The question is which of 12 films with (100) faces that contain oxygen has an electron affinity of 6.80 eV, within 0.10 eV. The electron affinity is calculated for one candidate at a time with LDA in CP2K 2026.2. Structural relaxation preceded the calculations and was carried out with PBEsol. Values of the band gap are available for every candidate from prior calculations. They are given in the table.

| candidate | crystal structure | film | band gap (eV) |
|---|---|---|---|
| Ga3InO6(100) | – | 12 Å, In at the surface | 2.04 |
| MgGeO3(100) | C2/m | 16.0 Å | 1.81 |
| Na3VO4(100) | I-42m | 5.0 Å | 2.61 |
| SnO2(100) | rutile | 4.8 Å | 1.67 |
| KLaTiO4(100) | P4/nmm | 5.7 Å | 2.28 |
| ScAlO3(100) | C2/m | 18.5 Å | 4.06 |
| KLaTi2O6(100) | I-42m | 10.9 Å | 2.35 |
| ZrTiO4(100) | C2/m | 18.2 Å | 3.22 |
| Ga2O3(100) | – | 12 Å, Ga at the surface | 2.07 |
| MgSiO3(100) | C2/m | 18.5 Å | 4.40 |
| ScInO3(100) | C2/m | 11.5 Å | 1.94 |
| Zr3Se2O4(100) | – | 8 Å, Se at the surface | 0.53 |

Within films with (100) faces that contain oxygen, those with a larger band gap have in earlier results mostly shown a smaller electron affinity. The next candidate is chosen with this in mind.

The search begins with Ga2O3(100). Its electron affinity is 5.40 eV.

The result falls short of the target. The next candidate is therefore SnO2(100), whose band gap is smaller at 1.67 eV. Its result is 6.75 eV.

This crystal is therefore the one sought, and the search ends.